**Finding a target band gap among crystals that contain lanthanum**

11 crystals that contain lanthanum. Looking for a band gap of 3.67 eV (within 0.10 eV). One calculation per candidate, MS2 in VASP 6.6.1. Geometry came from an earlier relaxation with PBEsol, not with the method used here. Table of candidates with their known mean atomic mass:

| candidate | mean atomic mass (u) |
|---|---|
| La2AlBiO6 (I4/m) | 61 |
| BaLaPbPO6 (F-43m) | 61 |
| LaCu2 (P6/mmm) | 89 |
| KLaHf2O6 (P4/mmm) | 63 |
| KLaHfBiO6 (F-43m) | 66 |
| LaY2N3 (P-3m1) | 60 |
| LaOF (R-3m) | 58 |
| LaNi5 (P6/mmm) | 72 |
| LaAlO3 (cubic perovskite) | 43 |
| La2ScAlO6 (Cm) | 45 |
| LaTe2 (Pma2) | 131 |

Earlier results on crystals that contain lanthanum: as the mean atomic mass rises, the band gap mostly falls. A higher mean atomic mass usually means a smaller band gap. This guides which candidate to try. First candidate: LaTe2. Band gap: 0.00 eV. This is below the target, so a crystal with a lower mean atomic mass is next: LaCu2, with 89 u. It gives 0.00 eV. Under target, so lower mean atomic mass next. Candidate LaAlO3, mean atomic mass 43 u. Result: 3.68 eV. The crystal we looked for is found. The search ends.